Here we search for a linear thermal expansion coefficient at 300 K of 9.77 ×10⁻⁶/K, within 0.50 ×10⁻⁶/K, among 10 crystals with the half-Heusler structure. Candidates are calculated one at a time with PBEsol in Quantum ESPRESSO 7.5. The following table shows the bulk modulus for all candidates, known from earlier calculations.

```
candidate	bulk modulus (GPa)
HfPtSi	175
VRuSi	199
NaAlGe	48
KNaSe	21
ZrPtSi	169
LiMgP	56
ZrNiSn	135
TiPtSi	180
LiHgP	61
ScAuGe	109
```

We pick candidates with one trend in mind. In earlier results for crystals with the half-Heusler structure, a higher bulk modulus mostly came with a smaller linear thermal expansion coefficient at 300 K.

We start with LiHgP. Its linear thermal expansion coefficient at 300 K is 17.95 ×10⁻⁶/K.

Too high. Next is ZrNiSn, whose bulk modulus is higher, at 135 GPa. Its result is 7.99 ×10⁻⁶/K.

From a linear estimate based on the last two runs, the target should lie at a bulk modulus near 122 GPa. The closest candidate left is ScAuGe, with 109 GPa. Its result is 9.88 ×10⁻⁶/K.

This is within the tolerance, so this crystal is the one we were looking for.